Calculations with GFN1-xTB in tblite were performed for one candidate at a time, to identify which of 10 crystals that contain phosphorus has a bulk modulus of 62 GPa within 1 GPa.

The mean nearest-neighbour distance of each candidate, taken from earlier calculations, is listed below.

```
candidate          mean nearest-neighbour distance (Å)
Al2GaP3 (Imm2)                                    2.40
Ga5AsP4 (Imm2)                                    2.44
Al8As5P3 (Pm)                                     2.39
Al8As7P (P3m1)                                    2.40
In4P3N (R3m)                                      2.45
Al4As3P (Cm)                                      2.39
Al2Ga2SbAsP2 (Pm)                                 2.41
In3AsP2 (Pmm2)                                    2.59
Ga4SbP3 (Amm2)                                    2.46
Al6GaInAs2P6 (Cm)                                 2.40
```

The choice of candidates relied on earlier results for crystals that contain phosphorus, in which the bulk modulus is mostly lower where the mean nearest-neighbour distance is larger.

The search starts with In4P3N, which gives 65 GPa. Too high. Moving to a larger mean nearest-neighbour distance, the next candidate is In3AsP2 (2.59 Å), which yields 62 GPa. With this result within the tolerance, the search is complete. It required two runs.